### A target shear modulus among crystals that contain zirconium

Which of 13 crystals that contain zirconium has a shear modulus of 92 GPa, within 4 GPa? We calculate the shear modulus for one candidate at a time, using PET-OMat-S in UPET.

Earlier calculations give the mean nearest-neighbour distance of each candidate. The table below lists these values.

| candidate | mean nearest-neighbour distance (Å) |
|---|---|
| Zr4Si3Ge (P2/m) | 2.73 |
| ZrTa3Si3Ge (Pm) | 2.55 |
| ZrFe6Si6 (P6/mmm) | 2.41 |
| Zr2Ta3CrN6 (P3m1) | 2.21 |
| ZrV2C3 (I4/mmm) | 2.06 |
| Zr2Si3Pb (C2/m) | 2.62 |
| Zr4HfN5 (R-3m) | 2.28 |
| Zr3Te2Se (Cmcm) | 2.83 |
| ZrTi2VSi4 (Pmmm) | 2.61 |
| Zr3Hf3AlSn (R-3) | 2.84 |
| ZrSiGe4N8 (C2/m) | 1.94 |
| Zr2TiNiSi4 (Pm) | 2.51 |
| ZrTi2VSi4 (Cmmm) | 2.59 |

A trend from earlier results guides the choice. Among crystals that contain zirconium, those whose mean nearest-neighbour distance is larger mostly have a shear modulus that is lower.

1. We begin with Zr2Ta3CrN6. Its shear modulus comes out as 139 GPa.
2. Too high. To bring the value down, we move to a larger mean nearest-neighbour distance. The next candidate is Zr2TiNiSi4 with 2.51 Å, and it gives 55 GPa.
3. From the last two points, a straight line gives a mean nearest-neighbour distance of about 2.38 Å for the target. We pick ZrFe6Si6, whose mean nearest-neighbour distance of 2.41 Å is nearest, and obtain 91 GPa.

This crystal meets the target of 92 GPa. The search took three runs.